The question addressed is which share of P replaced by As gives Mg3P2 (Pn-3m) a maximum zone-centre vibration frequency of 377 cm⁻¹ to within 1 cm⁻¹. The answer comes from a series of PBEsol calculations in VASP. The available settings are 0, 25, 50, 75 and 100 %, and runs at any other setting are not possible.

At 75 %, the starting point, the result is 365 cm⁻¹. This is too low, and a single run does not show which way the setting should move, so a second run follows at 100 %. It gives 356 cm⁻¹.

Drawing a straight line through the two most recent results puts the target near 42 %, so the next run uses the closest available setting, 50 %, and obtains 372 cm⁻¹. The linear estimate from the last two runs is about 34 %. Taking the nearest available setting, 25 %, the calculation gives 377 cm⁻¹. Since the result falls inside the tolerance, the search is complete after four runs.